Task: find the biaxial strain in the (001) plane at which the mean nearest-neighbour distance of Sr2NbRuO6 (I4/m) reached 2.118 Å, within 0.002 Å. Calculations were run with SevenNet-l3i5 in SevenNet 0.13.0. We could run the calculations at -4.5, -3, -1.5 and 0 %, and at no other settings.

The series began at -1.5 %, with a result of 2.130 Å.
The value so far was too high. Since stretching a crystal usually moves its atoms apart, the next run used -3 %, on the side this pointed to, and gave 2.118 Å.
The result lay within the tolerance, so the search stopped there.